Here are 13 crystals of space group C2. We want one whose effective electron mass comes to 0.37 mₑ, within 0.07 mₑ. Candidates are calculated one after another with r2SCAN in VASP 6.6.1.

Each candidate's band gap is already known from past calculations. The table gathers them in one place.

```
candidate     band gap (eV)
Ta3NbGa4O16            3.83
Al4GaSb2AsP2           1.12
AlGa3Cd2S8             2.86
LaYSi2O7               5.33
Cd4Sb6ICl              1.10
SiGeSn2Se4S4           2.19
Si2GePbO8              2.47
Sc6TaNbO14             3.53
ZrSi2GeO8              5.27
LaScSi2O7              5.22
Si3Ge3N8               3.51
AlIn3Sb2P2             0.37
In2Ag2TeS3             0.73
```

In earlier results for crystals of space group C2, those with a larger band gap mostly had a larger effective electron mass. This rule shapes which candidate comes next. The first calculation is for Cd4Sb6ICl. It yields 0.27 mₑ. This is below the target. A candidate with a larger band gap should help, and Al4GaSb2AsP2 has one, at 1.12 eV. Its result is 0.25 mₑ. The result for Al4GaSb2AsP2 moved away from the target, against the rule of thumb. So the band gap is not all that counts. The search goes on. Since the value is below the target, SiGeSn2Se4S4 is chosen next for its larger band gap of 2.19 eV. It yields 0.37 mₑ. That result is close enough to the target of 0.37 mₑ. The search ends with this crystal.